Among 12 crystals that contain niobium, one is sought whose Young's modulus equals 354.9 GPa to within 10.0 GPa. Candidates are calculated in turn with PET-OMat-S, using UPET 0.3.1. The formation energy of each candidate, known from earlier calculations, is listed in the table below.

| candidate | formation energy (eV/atom) |
|---|---|
| NbCr2MoN2 (P4mm) | −0.484 |
| NbZnNi2 (P4/mmm) | −0.218 |
| NbMo (CsCl type) | −0.094 |
| TaNb2WP4 (Amm2) | −0.824 |
| Nb2MnFe (P4/mmm) | −0.078 |
| HfTaNb2N4 (Pmm2) | −1.263 |
| Hf2TaNbC4 (C2/m) | −0.834 |
| Nb3Co3Si2Ge (P-6) | −0.547 |
| TiNbCo4 (R-3m) | −0.234 |
| TaNb3N4 (Pmm2) | −1.163 |
| Nb4CrC2N3 (P-6m2) | −0.711 |
| Nb3CN2 (C2/m) | −0.829 |

The choice follows a trend seen in earlier results for crystals that contain niobium, in which a higher formation energy mostly goes with a lower Young's modulus. The first candidate is Nb4CrC2N3, for which the Young's modulus comes out as 495.7 GPa. As the result exceeds the target, the next candidate should have a higher formation energy. NbZnNi2, with −0.218 eV/atom, gives 185.9 GPa. On a linear estimate from the two most recent results, the target corresponds to a formation energy near −0.487 eV/atom. The closest remaining candidate is NbCr2MoN2, at −0.484 eV/atom. Its result is 357.8 GPa. This value agrees with the target of 354.9 GPa within the tolerance, so this crystal is the one sought.